## Which of the crystals that contain lead has the wanted maximum zone-centre phonon frequency without LO shift

Among 15 crystals that contain lead, we look for one with a maximum zone-centre phonon frequency without LO shift of 213.90 cm⁻¹, within 20.00 cm⁻¹. The maximum zone-centre phonon frequency without LO shift is calculated for one candidate at a time with SevenNet-l3i5 in SevenNet.

Here is the bulk modulus for each candidate, as found in earlier calculations.

```
candidate   structure  bulk modulus (GPa)
NbRuPb2O6      P4/mmm              162.40
PbSb2O6            R3               35.56
CsPbBrCl2      P4/mmm               19.43
ZrNbPb2O6         R3m              123.66
CdPbSeS           R3m               46.91
Pb7Se2S5         C2/m               50.24
Si5Ge6Pb           Cm               64.56
TaAlPb2O6        Amm2              171.04
TiMnPb2O6      P4/mmm              154.52
Cr2CoPb       Heusler              123.11
K2Pb2CS          P3m1               17.69
ZnSn2PbO4        I4mm               36.25
Zr2HfPb3O9       P3m1              116.22
SnPbBi2O6         R-3               62.16
Sr2TiPbO6        P4mm               57.49
```

For crystals that contain lead, earlier results suggest a useful rule: where the bulk modulus is higher, the maximum zone-centre phonon frequency without LO shift is mostly higher too. This helps decide which candidate to try. For NbRuPb2O6, tried first, the maximum zone-centre phonon frequency without LO shift is 692.93 cm⁻¹. Too high, so we move to a lower bulk modulus. The choice is Pb7Se2S5, whose bulk modulus is 50.24 GPa, and its result is 207.82 cm⁻¹. That result lies within the tolerance, which makes this crystal the one being sought. The search ends after two runs.